# Finding the biaxial strain in the (001) plane that gives Mg2ScTa (Pmm2) the wanted in-plane stress

I am looking for the biaxial strain in the (001) plane at which the in-plane stress of Mg2ScTa (Pmm2) comes to -0.732 GPa (within 0.200 GPa), using PBEsol in VASP. I can only run calculations at the following settings: -2, -1, +1 and +2 %.

I started at +1 %, which gives 1.016 GPa.

The value so far was too high. Since more stretching needs more tensile stress, I moved to -1 %, on the side this points to, and obtained -0.807 GPa. This is within the tolerance, so I stopped the search after two runs.